Runs with LDA in VASP 6.6.1 are used to determine the share of S replaced by Se at which Mo2TeS3 (single layer) has a lattice parameter b of 11.41 Å, within 0.02 Å. Calculations are available only at 0, 16.7, 66.7, 83.3 and 100 %.

At 16.7 %, the first calculation gives 11.08 Å. As the result is too low and the direction is not yet known, a further run is made at 0 %. This gives 11.01 Å. A straight line through the last two runs reaches the target at about 95 %. The nearest available setting is 100 %, which gives 11.40 Å. That is close enough to the target of 11.41 Å, and the search stops after three runs.

All runs described above are listed below in the order in which they were carried out.

| share replaced (%) | b (Å) |
|---|---|
| 16.7 | 11.08 |
| 0 | 11.01 |
| 100 | 11.40 |